Target mean nearest-neighbour distance: a search over crystals that contain oxygen

The aim is to find, among 12 crystals that contain oxygen, one with a mean nearest-neighbour distance of 1.773 Å ± 0.010 Å. Candidates are calculated one by one with SevenNet-0 in SevenNet. Known values of the mean atomic mass for all candidates:

| candidate | structure | mean atomic mass (u) |
|---|---|---|
| CdSnO3 | R3c | 55.8 |
| Sr5Sb3O12 | P-1 | 49.8 |
| LaCrO3 | R-3c | 47.8 |
| LiAsO3 | R-3c | 26.0 |
| ZrHf2O6 | I4/mmm | 60.5 |
| NaSrHfNbO6 | F-43m | 47.8 |
| Al2O3 | R-3c | 20.4 |
| La2HfPbO6 | R-3 | 76.0 |
| Mg3Zn2O5 | C2/m | 28.4 |
| K2Li8TaNbO10 | P1 | 25.8 |
| Ba3SrTa2O9 | P-3m1 | 67.0 |
| LuYV2O8 | I-4 | 41.1 |

Earlier data on crystals that contain oxygen show a trend. A higher mean atomic mass mostly comes with a larger mean nearest-neighbour distance.

The first candidate is LuYV2O8. Its mean nearest-neighbour distance comes out at 1.855 Å.

This is too high. A crystal with a lower mean atomic mass is next: LiAsO3, with 26.0 u. It gives 1.777 Å.

This meets the target of 1.773 Å. The search ends here.